Target: Fermi velocity of 2.49 ×10⁵ m/s, within 0.10 ×10⁵ m/s, among 11 crystals that contain tantalum. Method PW91, program GPAW 26.7.0, one candidate per run. Relaxation of the structures had been done with PBE in advance. The candidates are listed with their known mean atomic masses:

| candidate | structure | mean atomic mass (u) |
|---|---|---|
| TiTaSi2 | Cmmm | 71.2 |
| TiTaRu2 | P4/mmm | 107.7 |
| TaVN2 | P3m1 | 65.0 |
| TaIr | P4/mmm | 186.6 |
| TaCu | P4/mmm | 122.2 |
| TaMoN | R3m | 97.0 |
| Ta2Mo | Fmmm | 152.6 |
| TaVC | P3m1 | 81.3 |
| TaNbAsP | Imm2 | 94.9 |
| TaAg | Cmmm | 144.4 |
| TaRu2W | Pmmm | 141.7 |

Previous results show that, for crystals that contain tantalum, the mean atomic masses and Fermi velocities mostly rise together: a higher mean atomic mass goes with a higher Fermi velocity. The choice was made accordingly.

Starting with TaMoN, a Fermi velocity of 3.81 ×10⁵ m/s is obtained. The value exceeds the target. A lower mean atomic mass is chosen, that of TaVN2 (65.0 u), giving 2.52 ×10⁵ m/s. This result meets the target of 2.49 ×10⁵ m/s, so the crystal sought has been found, after two runs.